**Setting the ionisation energy of AlGa2N3 (Imm2) through the thickness of a film with (010) faces**

This workflow searches for the thickness of a film with (010) faces that brings the ionisation energy of AlGa2N3 (Imm2) to 5.945 eV (tolerance 0.002 eV). Each run is a PBEsol calculation in VASP. The workflow supports runs at the following settings only: 4.7, 9.5, 14.2 and 18.9 Å.

At 4.7 Å, the initial run yields 5.430 eV. With the first run at the limit of the range giving too low a value, the remaining settings all lie on one side of it. Of these, 14.2 Å is taken next. The result is 5.945 eV. With this value inside the tolerance, the workflow finishes.